### The band gap of Ga3AlAs4 (Pmm2) as a function of strain along [100] under uniaxial stress

Calculations with PBEsol in VASP serve to find the strain along [100] under uniaxial stress that brings the band gap of Ga3AlAs4 (Pmm2) to 0.528 eV, to within 0.010 eV. Calculations are available only at 0, +1, +2 and +3 %, so the answer must be chosen from these settings.

A first calculation at 0 % yields 0.753 eV. A value above the target at the extreme first setting leaves only the settings on one side. Of these, +2 % comes next and yields 0.607 eV. A linear estimate from the last two results puts the target at about +3.1 %, so the run is made at +3 %, the closest setting available, and gives 0.533 eV. This agrees with the target of 0.528 eV within the tolerance, so the search ends after three runs.

All runs discussed so far are collected in the following table in chronological order.

```
strain (%)	band gap (eV)
0	0.753
2	0.607
3	0.533
```